**Searching among crystals of four elements for a wanted band gap**

My aim was to find a crystal among 15 crystals of four elements with a band gap of 0.62 eV, allowing a deviation of 0.10 eV. Each candidate was calculated separately with AM05 in VASP 6.6.1. All structures were taken from an earlier relaxation with r2SCAN. The candidates and their known mean atomic mass are given in the following table.

| candidate | mean atomic mass (u) |
|---|---|
| Ga5AsP3N (Imm2) | 53 |
| Nb2Ge2SnC (I-4m2) | 77 |
| KLaHf2O6 (P4/mmm) | 63 |
| BaCaTi2O6 (P4/mmm) | 37 |
| LiScAg2Cl6 (Fm-3m) | 48 |
| MgAg2SnS4 (I-42m) | 61 |
| YSc4GaN6 (Cm) | 35 |
| LiTaTeO6 (Imma) | 46 |
| GaIn4Sb2P3 (Imm2) | 87 |
| Ga5SbAsP3 (R3m) | 64 |
| HfVSiC (R3m) | 67 |
| Na4Mg4Sb3P (Cm) | 49 |
| TaNb2Al2W3 (C2) | 122 |
| AlInBP3 (Cm) | 41 |
| BaSrZr2O6 (P4/mmm) | 50 |

Earlier results for crystals of four elements show that those with a higher mean atomic mass mostly have a smaller band gap. I used this to guide my choice.

I began the search with BaCaTi2O6 and obtained 1.79 eV. Since the result was above the target, I moved to a higher mean atomic mass and tried MgAg2SnS4 (61 u), which gave 0.60 eV. That meets the target of 0.62 eV within the tolerance, so this is the crystal I wanted, found after two runs.